Crystals that contain nickel screened for maximum zone-centre phonon frequency without LO shift

We look for a maximum zone-centre phonon frequency without LO shift of 362 cm⁻¹, within 8 cm⁻¹, among 12 crystals that contain nickel. Each candidate gets its own PBEsol calculation in the unnamed plane-wave code.

Already known for all candidates is the mean atomic mass, listed here:

```
candidate  structure  mean atomic mass (u)
In2Ni3Ag      P6/mmm                 85.60
Ni8W          I4/mmm                 72.60
Ni2SiGe         Pmm2                 54.53
Zn6Ni5Au        Pmmm                 73.56
Mn2NiPd       P4/mmm                 68.75
ZnNi          P4/mmm                 62.04
InNi          P6/mmm                 86.76
In2NiAg      Heusler                 99.05
InNiAu2        I-4m2                141.86
Zn4Ni         I4/mmm                 64.04
NiAgSn2        P-3m1                101.00
BaNi3O4         Cmmm                 47.18
```

For crystals that contain nickel, mean atomic mass and maximum zone-centre phonon frequency without LO shift mostly move in opposite directions in earlier results. A higher mean atomic mass thus points to a lower maximum zone-centre phonon frequency without LO shift. This rule is limited to crystals that contain nickel. For the first candidate, Ni8W, the maximum zone-centre phonon frequency without LO shift is 299 cm⁻¹. This is too low. The next candidate should have a lower mean atomic mass. ZnNi, at 62.04 u, gives 267 cm⁻¹. With ZnNi, the value went the wrong way. The mean atomic mass alone does not decide the outcome. We go on. Since the result is too low, the next choice is BaNi3O4, with a lower mean atomic mass of 47.18 u. The calculation gives 611 cm⁻¹. A linear estimate from the last two results points to a mean atomic mass of about 57.94 u. The closest candidate left is Ni2SiGe, with 54.53 u. Its result is 367 cm⁻¹. This is within the tolerance. The search is complete.